Picking a crystal by formation energy from crystals that contain scandium

Among 10 crystals that contain scandium, I want the one whose formation energy comes to -2.204 eV/atom within 0.080 eV/atom. The formation energy is calculated with AM05 in SIESTA 5.4.2, candidate by candidate.

I collect the volume per atom of each candidate from earlier calculations in the table below.

| candidate | structure | volume per atom (Å³) |
|---|---|---|
| Sc2In | P6_3/mmc | 22.54 |
| ScGa3O6 | R3 | 10.33 |
| YSc2N3 | I4/mmm | 12.36 |
| NaSc2HgTe4 | P4/mmm | 26.95 |
| YScAlN3 | P3m1 | 11.30 |
| YSc2Cu3O6 | C2/m | 13.46 |
| Y2Sc2InN5 | R3m | 12.78 |
| YScInN3 | P3m1 | 12.79 |
| LiSc | P4/mmm | 21.48 |
| Sc2SeO2 | I4/mmm | 14.53 |

My choice follows earlier results for crystals that contain scandium, in which a larger volume per atom mostly came with a higher formation energy.

I start with NaSc2HgTe4: -0.830 eV/atom.

The result is too high. Next is LiSc, with a volume per atom of 21.48 Å³, which is smaller. It gives 0.268 eV/atom.

Against the rule of thumb, LiSc takes me further from the target. The volume per atom alone does not decide it, and I go on. Since the value is too high, I pick YScAlN3, whose volume per atom is smaller at 11.30 Å³. Result: -1.745 eV/atom.

Since the value is too high, I pick ScGa3O6, whose volume per atom is smaller at 10.33 Å³. Result: -2.257 eV/atom.

It matches -2.204 eV/atom within the tolerance, so this is the crystal I wanted.